Which strain along [110] under uniaxial stress gives BaIn2 (P4/nmm) a mean nearest-neighbour distance of 3.2449 Å, to a tolerance of 0.0030 Å? Runs with r2SCAN in the unnamed code settle the question. Calculations are available at the following settings only: -4.5, -3, -1.5 and 0 %.

At 0 %, the starting point, the result is 3.2686 Å.
The value so far is too high. Since stretching a crystal usually moves its atoms apart, the next setting is −1.5 %, which gives 3.2453 Å.
The result meets the target within the tolerance, and the search stops here, after two runs.